At which biaxial strain in its plane does the mean nearest-neighbour distance of ZrSnTe4 (single layer) come to 2.899 Å, within 0.001 Å? We determine this with PBEsol in VASP. The available settings are -0.8, 0, +0.8 and +1.6 %, and no others.

The first run, at 0 %, gives 2.892 Å. The current result is too low. It is known that stretching a crystal usually moves its atoms apart. The search accordingly steps to +0.8 %, where the value becomes 2.897 Å.

The last step goes the right way but not far enough, so we continue to +1.6 % and obtain 2.903 Å. Since +0.8 % and +1.6 % are adjacent settings whose results lie on either side of 2.899 Å, and neither lies within the tolerance, the search stops here. It reports +0.8 % as the closest, with 2.897 Å, and estimates from a straight line that the target corresponds to about +1.07 %.